At which share of Cd replaced by Mg would the density of In2Cd3SiO8 (Cm) come to 5.18 g/cm³, within 0.08 g/cm³? We answered this with PBE runs in VASP. Only the settings 0, 33.3, 66.7 and 100 % were accessible to the calculations.

A first run at 33.3 % gave 5.74 g/cm³. The result exceeded the target. To find the direction, a second run followed at 100 %, which gave 4.64 g/cm³. A straight line through the last two runs reached the target at about 67 %. The nearest available setting was 66.7 %, which gave 5.23 g/cm³. This met the target of 5.18 g/cm³ within the tolerance after three runs in total.